This section finds the biaxial strain in the (010) plane at which AlInO3 (Imma) has a minimum direct gap of 2.00 eV, within 0.02 eV. The runs use PBE in GPAW 26.7.0. The available runs are limited to -2, -1, 0, +1 and +2 %.

A first run is made at 0 %. The result is 1.77 eV.

The result is too low, but one run cannot show which way to move. A second run at +1 % gives 1.65 eV.

By a linear estimate from the last two runs, the target lies at about −1.9 %. The next run is at −2 %, the closest setting. It gives 2.00 eV.

The result is close enough to the target. The search took three runs.